The biaxial strain in the (100) plane is varied until the minimum direct gap of KLaSn2O6 (P4/mmm) comes to 2.32 eV, within 0.03 eV. The runs use PBEsol in VASP 6.6.1. Only -1.6, -0.8, 0, +0.8 and +1.6 % are possible as settings for the runs.

The first run, at +1.6 %, gives 1.72 eV. The first run used a setting at one end of the range, and its result was too low. Only settings on one side of it remain. The next run uses +0.8 % and gives 1.86 eV.

A straight line through the last two points crosses the target at about -1.83 %. Of the available settings, -1.6 % is nearest. It gives 2.31 eV. That lies within the tolerance around the target of 2.32 eV. The search stops here.